I ran PET-OMAD-S in UPET 0.3.1 to find the share of Si replaced by Sn at which Si3Ge3N8 (R-3m) reaches an estimated Vickers hardness of 21.10 GPa. The tolerance was 0.70 GPa. I can only run it at 0, 33.3, 66.7 and 100 %.

The first run, at 33.3 %, gives 26.39 GPa.
This is too high. I needed a second point to see the direction. At 66.7 % I get 20.96 GPa.
That is close enough to the target of 21.10 GPa, and I stopped there.
For exactly 21.10 GPa, interpolation between the runs gives about 65.8 %.